The goal here is to find the biaxial strain in the (010) plane at which ZrTi2N3 (C2/m) has a mean nearest-neighbour distance of 2.1381 Å, within 0.0020 Å. We answer this with CHGNet 0.3.0, using the chgnet package. The runs can only be made at the following settings: -2.4, -1.2, 0, +1.2 and +2.4 %.

A first calculation at +1.2 % yields 2.1464 Å.

At this point the value is too high. It is known that stretching a crystal usually moves its atoms apart, so the search moves to 0 %. The result there is 2.1378 Å.

Since this is close enough to 2.1381 Å, the search is complete.

For exactly 2.1381 Å, interpolation between the runs gives a setting of about +0.04 %.